**Finding the strain along [11-20] under uniaxial stress that gives Sc2Hf2InN5 (R-3m) a chosen uniaxial stress**

This search looks for the strain along [11-20] under uniaxial stress that gives Sc2Hf2InN5 (R-3m) a uniaxial stress of 5.9 GPa ± 0.6 GPa. The runs are made with PBE in VASP. Results can be obtained at -2, -1, +1 and +2 % only.

The first run, at -2 %, gives -6.7 GPa. So far the value is too low. It is known that more stretching needs more tensile stress. This points to +1 % as the next setting. The result is 3.0 GPa. Joined by a straight line, the last two runs reach the target at about +1.9 %. So the next run is at +2 %, the nearest setting available. It gives 5.9 GPa. This is within the tolerance of the target. The search ends with three runs in total.